# Matching a wanted transverse speed of sound for PrMg3 (Fm-3m) by adjusting the share of Mg replaced by Cd

For PrMg3 (Fm-3m), which share of Mg replaced by Cd brings the transverse speed of sound to 2.47 km/s, within 0.09 km/s? Each trial is a MACE-MPA-0 calculation in MACE. The available settings are 0, 33.3, 66.7 and 100 %. There are no runs at any other setting.

The first calculation, at 100 %, yields 1.65 km/s. Too low at an extreme setting means the search can only move one way. The next run uses 66.7 % and returns 1.89 km/s. Right direction, too short a step. So we go on to 33.3 %, which gives 2.30 km/s. That moved toward the target without reaching it. The next run, further on at 0 %, gives 2.74 km/s. No available setting hits 2.47 km/s within the tolerance. The two neighbours 0 % and 33.3 % bracket it, and of these 33.3 % is closer, at 2.30 km/s. Linear interpolation between them puts the target at about 20 %.